### Selection by mean nearest-neighbour distance within a set of crystals of space group R3m that contain selenium

We look for a crystal among 15 crystals of space group R3m that contain selenium whose mean nearest-neighbour distance is 2.712 Å, to within 0.010 Å. Each candidate is calculated in turn, using PBE+D3(BJ) in GPAW. Below, the candidates are listed with their known mean atomic mass.

```
candidate	mean atomic mass (u)
Hg2TeSe	151.9
Mo4Se7S	80.7
ZrSeS	67.4
BiAsTeSe2	113.9
ZrTeSe	99.3
GaTlTeSe	120.2
TaSe2	113.0
NbSeS	68.0
WMo3Se4S4	76.3
InSe	96.9
ZnCdSe2	83.9
W4SeS7	86.6
WSeS	98.3
Zn2TeSe	84.3
SbAsTeSe2	96.4
```

For crystals of space group R3m that contain selenium, earlier results link the mean atomic mass and the mean nearest-neighbour distance. Where the mean atomic mass is higher, the mean nearest-neighbour distance is mostly larger. This guides the selection. We start with TaSe2. The calculation gives 2.594 Å. The result falls short of the target. So we choose GaTlTeSe, whose mean atomic mass is higher at 120.2 u. Its result is 2.659 Å. The target is higher than this result. A candidate with a higher mean atomic mass is therefore chosen. Hg2TeSe, at 151.9 u, gives 2.716 Å. This matches the target of 2.712 Å within the tolerance. It is the crystal that was sought.